For W3MoSi7Ge (Cm), we search for the biaxial strain in the (001) plane that gives a volume per atom of 14.440 Å³ within 0.040 Å³. The calculations use r2SCAN in VASP 6.6.1. The available settings are 0, +1.2, +2.4 and +3.6 %, and no others.

A first calculation at +2.4 % gives 14.165 Å³.

So far the result is too low, and stretching a crystal usually gives it more volume. The search therefore continues with +3.6 % and obtains 14.440 Å³.

With this value inside the tolerance, no further run is needed.